This section follows a search through 12 crystals that contain calcium for an effective hole mass of 0.180 mₑ, with a tolerance of 0.040 mₑ, where each candidate was calculated in turn with LDA in CP2K. The following table gathers the band gap of the candidates, taken from earlier calculations.

```json
[
  {"candidate": "CaHgSO", "structure": "P6_3mc", "band gap (eV)": 0.7},
  {"candidate": "CaSiAs2", "structure": "I-42d", "band gap (eV)": 0.7},
  {"candidate": "CaMg2Sb2", "structure": "P-3m1", "band gap (eV)": 0.8},
  {"candidate": "CaMg5N4", "structure": "C2", "band gap (eV)": 1.1},
  {"candidate": "Ca5S4O", "structure": "I4/mmm", "band gap (eV)": 1.9},
  {"candidate": "Ca2AsI", "structure": "R-3m", "band gap (eV)": 1.4},
  {"candidate": "CaLaScO4", "structure": "I4mm", "band gap (eV)": 2.0},
  {"candidate": "CaZn2P2", "structure": "P-3m1", "band gap (eV)": 0.7},
  {"candidate": "CaZnSeS", "structure": "R3m", "band gap (eV)": 1.5},
  {"candidate": "CaTe", "structure": "rock salt", "band gap (eV)": 1.3},
  {"candidate": "CaMg2Hg3O6", "structure": "C2/m", "band gap (eV)": 2.0},
  {"candidate": "CaZnO2", "structure": "Cmmm", "band gap (eV)": 1.6}
]
```

The choice of candidates was guided by a trend seen earlier for crystals that contain calcium: where the band gap is larger, the effective hole mass is mostly larger as well.

Ca2AsI is taken first, and its effective hole mass comes to 0.532 mₑ.

Being too high, the result leads to CaTe, a candidate with a smaller band gap of 1.3 eV. Its calculation gives 0.285 mₑ.

The value is too high, which points to a crystal with a smaller band gap, and CaMg2Sb2, whose band gap is 0.8 eV, yields 0.201 mₑ.

This crystal meets the target within the tolerance and ends the search.